## Crystals of three elements: screening for a target minimum direct gap

Among 9 crystals of three elements, a crystal with a minimum direct gap of 3.0 eV is sought, within a tolerance of 0.1 eV. Each candidate is calculated in turn, with LDA in Elk. Structural relaxation was carried out separately, with PBEsol, before the present calculations.

For all candidates, the mean atomic mass is available in advance. The values are as follows.

```
candidate,mean atomic mass (u)
Al2GaP3 (P3m1),36
La2SeO2 (P-3m1),78
BaLiF3 (cubic perovskite),40
AlGa2Sb3 (I-4m2),89
Ca2PCl (R-3m),37
Ca2MgS3 (Immm),33
Ca2PBr (R-3m),48
Zn3Te2Se (I-4m2),88
ZrTiO4 (R-3m),34
```

Earlier results for crystals of three elements show that those with a higher mean atomic mass mostly have a smaller minimum direct gap. This trend guides the choice of candidates here.

The first calculation, for Ca2PCl, yielded 1.6 eV.

The value lies below the target. The next calculation was for Ca2MgS3, which has a lower mean atomic mass (33 u), and the result was 3.0 eV.

This identifies the crystal in question, and no further candidates were examined.